## Screening point defects in crystals that contain yttrium for a target defect formation energy

We looked for a crystal with a defect formation energy of 7.6 eV, within 0.3 eV, among 14 point defects in crystals that contain yttrium. Each candidate was calculated in turn with PBEsol in the unnamed plane-wave code.

The outward shift of the neighbours of each candidate was known from earlier calculations and is listed in the following table.

```json
[
  {"candidate": "YCo2Ge2", "crystal structure": "I4/mmm", "defect": "Y vacancy, cell of 24 atoms", "mean outward shift of neighbours (Å)": 0.0},
  {"candidate": "YScSiO5", "crystal structure": "C2", "defect": "O vacancy (site 9 of 10), cell of 31 atoms", "mean outward shift of neighbours (Å)": -0.2},
  {"candidate": "LaLuY2O6", "crystal structure": "P3m1", "defect": "O vacancy (next to 3 La, 6 O and 3 Y), cell of 29 atoms", "mean outward shift of neighbours (Å)": 0.0},
  {"candidate": "YNi2B2C", "crystal structure": "I4/mmm", "defect": "Ni vacancy, cell of 29 atoms", "mean outward shift of neighbours (Å)": 0.1},
  {"candidate": "Y3Al2GaIn2N8", "crystal structure": "Cm", "defect": "Y-on-In antisite (site 2 of 2), cell of 32 atoms", "mean outward shift of neighbours (Å)": 0.0},
  {"candidate": "Y2BiO2", "crystal structure": "I4/mmm", "defect": "Y vacancy, −0.75% biaxial strain in the (001) plane, cell of 24 atoms", "mean outward shift of neighbours (Å)": 0.2},
  {"candidate": "La3YO6", "crystal structure": "P3m1", "defect": "La vacancy (site 1 of 3), cell of 39 atoms", "mean outward shift of neighbours (Å)": 0.4},
  {"candidate": "Cs2YAgBr6", "crystal structure": "Fm-3m", "defect": "Br vacancy, cell of 29 atoms", "mean outward shift of neighbours (Å)": -0.9},
  {"candidate": "Y2CS", "crystal structure": "R-3m", "defect": "C-on-S antisite, cell of 28 atoms", "mean outward shift of neighbours (Å)": -0.1},
  {"candidate": "YIn5Co", "crystal structure": "P4/mmm", "defect": "In-on-Y antisite, cell of 28 atoms", "mean outward shift of neighbours (Å)": 0.0},
  {"candidate": "LaYO3", "crystal structure": "R32", "defect": "O vacancy (site 1 of 2), cell of 39 atoms", "mean outward shift of neighbours (Å)": 0.0},
  {"candidate": "Y6AlInN8", "crystal structure": "C2/m", "defect": "Y vacancy (site 3 of 3), cell of 31 atoms", "mean outward shift of neighbours (Å)": 0.2},
  {"candidate": "YAlIn2O6", "crystal structure": "R3", "defect": "In-on-Y antisite, cell of 40 atoms", "mean outward shift of neighbours (Å)": 0.0},
  {"candidate": "BaY2O4", "crystal structure": "spinel", "defect": "Ba vacancy, cell of 27 atoms", "mean outward shift of neighbours (Å)": 0.1}
]
```

The selection was guided by earlier results for point defects in crystals that contain yttrium, in which the defect formation energy was mostly higher where the outward shift of the neighbours was larger.

For the O vacancy in YScSiO5, the first candidate, the defect formation energy was 5.8 eV.

Too low a value led to the C-on-S antisite in Y2CS, whose outward shift of the neighbours of −0.1 Å was larger. The calculation gave 6.2 eV.

The result fell short of the target, and a candidate with a larger outward shift of the neighbours was chosen, the Y vacancy in YCo2Ge2 at 0.0 Å. This gave 4.2 eV.

Against expectation, the result for the Y vacancy in YCo2Ge2 lay further from the target, showing that the outward shift of the neighbours was not all that counted. Further candidates followed. As the value was below the target, the Y vacancy in Y2BiO2 was calculated next, having a larger outward shift of the neighbours, 0.2 Å. It gave 7.4 eV.

With this, the crystal in question had been found, and the search concluded.